Finding the biaxial strain in the (0001) plane that gives Si2Ge9Sn (P3m1) a chosen in-plane stress

We want the biaxial strain in the (0001) plane at which Si2Ge9Sn (P3m1) has an in-plane stress of -1.8 GPa, give or take 0.4 GPa, and find it with GFN1-xTB in tblite. Any answer must be taken from the settings that can actually be run, which are -2.4, -1.2, +1.2 and +2.4 %.

We start at +2.4 %, which gives 3.0 GPa. As more stretching needs more tensile stress, and the result so far is too high, +1.2 % is tried next. It yields 1.6 GPa. A straight line through the last two runs reaches the target at about -1.7 %. The nearest available setting is -1.2 %, which gives -1.1 GPa. That was a move in the right direction, though not far enough, so we go on to -2.4 %, which gives -2.9 GPa. Between the neighbouring settings -2.4 % and -1.2 % the result crosses -1.8 GPa, but neither run is within the tolerance, so no available setting will do. The closest result is -1.1 GPa, from -1.2 %. A linear estimate places the target at about -1.7 %.

The table below lists every run described above, in the order they were carried out.

\begin{tabular}{lr}
\hline
strain (\%) & in-plane stress (GPa) \\
\hline
2.4 & 3.0 \\
1.2 & 1.6 \\
-1.2 & -1.1 \\
-2.4 & -2.9 \\
\hline
\end{tabular}